Finding the share of Ge replaced by Si that gives ZrFe6Ge6 (P6/mmm) a set maximum atomic spin moment

We sought the share of Ge replaced by Si at which the maximum atomic spin moment of ZrFe6Ge6 (P6/mmm) reached 1.204 μB to within 0.008 μB, using LDA calculations in VASP. The structures had been relaxed beforehand with PBEsol. Runs were possible only at 0, 16.7, 50, 83.3 and 100 %.

A first run at 83.3 % gave 1.061 μB. The result fell short of the target. To find the direction, a second run followed at 16.7 %, which gave 1.164 μB. The direction was right but the step too small, so we tried 0 %. This gave 1.202 μB. This met the target of 1.204 μB within the tolerance after three runs in total.